**Among crystals of space group C222, a crystal with the wanted density**

Among 9 crystals of space group C222, we look for one whose density comes to 3.39 g/cm³, with a tolerance of 0.20 g/cm³. We compute the density candidate by candidate, using PBE in GPAW 26.7.0.

The following table gives the mean atomic mass for each candidate, which is known before the search.

\begin{tabular}{lr}
\hline
candidate & mean atomic mass (u) \\
\hline
HfSi2O6 & 36.7 \\
HfTa2Si6 & 78.8 \\
W2MoSi6 & 70.2 \\
Ta2MoSi6 & 69.6 \\
Ti2CrSi6 & 35.1 \\
Nb2CrSi6 & 45.1 \\
NiAuSn8 & 120.5 \\
Cd3Te2Se & 111.9 \\
AlGaIn4As6 & 83.8 \\
\hline
\end{tabular}

Among crystals of space group C222, a higher mean atomic mass mostly goes with a higher density, according to earlier results. This guides which candidate I pick next.

We start with AlGaIn4As6, whose density comes out at 5.07 g/cm³. This is above the target, so we pick a crystal with a lower mean atomic mass next: Ta2MoSi6, with a mean atomic mass of 69.6 u. It gives 8.05 g/cm³. For Ta2MoSi6, the result departs from the target, which the rule of thumb does not predict. Other factors besides the mean atomic mass play a role, so we continue. Because the result is too high, we move to a lower mean atomic mass and choose HfSi2O6 (36.7 u). Its result is 3.49 g/cm³. The search stops here, after three runs, because this crystal meets the target closely enough.